# A search through crystals of space group I-42m that contain sulfur for a wanted lattice parameter a

The question in this part is which of 10 crystals of space group I-42m that contain sulfur has a lattice parameter a of 6.2600 Å, within 0.0900 Å, where the lattice parameter a is calculated for one candidate at a time with WC in SIESTA 5.4.2. The mean atomic mass of every candidate is already known and is listed in the table below.

| candidate | mean atomic mass (u) |
|---|---|
| TiCu2HgS4 | 63.0 |
| Cu2HgGeS4 | 66.1 |
| HfZnAu2S4 | 95.8 |
| MnCu2SnS4 | 53.6 |
| ZnAu2SiS4 | 77.0 |
| NiCu2SnS4 | 54.1 |
| ZnAu2GeS4 | 82.5 |
| Cu2HgSnS4 | 71.8 |
| ZnAu2SnS4 | 88.3 |
| NaAg2SbS4 | 61.1 |

Since earlier results for crystals of space group I-42m that contain sulfur show that a higher mean atomic mass generally comes with a smaller lattice parameter a, this was used as a guide in the search. The first candidate is Cu2HgSnS4, whose lattice parameter a comes out as 5.5906 Å. The result is too low, which points to a lower mean atomic mass. The next candidate is therefore NaAg2SbS4, with a mean atomic mass of 61.1 u, and it gives 6.2632 Å. Since this result lies within the tolerance, this crystal is the one being looked for, and the search was complete after two runs.